# ZrHf2Ti2N5 (Imm2): setting the volume per atom by biaxial strain in the (100) plane

This brief seeks the biaxial strain in the (100) plane that brings the volume per atom of ZrHf2Ti2N5 (Imm2) to 11.27 Å³ within 0.02 Å³, using PBE in VASP. Calculations are restricted to -1.6, -0.8, 0, +0.8 and +1.6 %, with no values in between.

The first run, at 0 %, gives 11.04 Å³. +0.8 % is chosen next because the value is too low and stretching a crystal usually gives it more volume. It gives 11.16 Å³. A linear estimate from the last two runs puts the target near +1.53 %. The closest setting available, +1.6 %, gives 11.28 Å³. This meets the target: 11.28 Å³ at +1.6 %, after three runs.